At which shear strain between [010] and [001] does the band gap of TiO2 (Pbca) come to 4.13 eV, within 0.01 eV? To answer this, B3LYP calculations are run in Quantum ESPRESSO at several settings. The calculations start from structures that were relaxed earlier with r2SCAN. Calculations are possible at 0, +2.25, +4.5 and +6.75 %. Settings in between these values are not covered.

The first run, at +6.75 %, gives 4.33 eV.

With the first run at the edge of the available settings already too high, the search can only continue in one direction. It proceeds to +4.5 %, where the result is 4.22 eV.

A linear estimate from the last two results places the target near +2.7 %. The next run is therefore at +2.25 %, the closest setting available, and it gives 4.16 eV.

The direction was right, and the next run goes further along it, to 0 %. The result there is 4.13 eV.

This value matches 4.13 eV within the tolerance, which ends the search.